We ask at which biaxial strain in the (0001) plane the mean nearest-neighbour distance of AlGaSbP (P3m1) reaches 2.477 Å, within 0.001 Å. PBEsol calculations in VASP 6.6.1 answer this. Calculations are available only at 0, +1, +2 and +3 %.

Run one uses 0 % and gives 2.450 Å. So far the value is too low. The next setting is +2 %, chosen because stretching a crystal usually moves its atoms apart. It gives 2.468 Å. Drawing a straight line through the last two results points to about +3.0 %. At the nearest setting, +3 %, the result is 2.477 Å. The result lies within the tolerance. The search ends after three runs.

The following table gives every run in sequence.

| strain (%) | mean nearest-neighbour distance (Å) |
|---|---|
| 0 | 2.450 |
| 2 | 2.468 |
| 3 | 2.477 |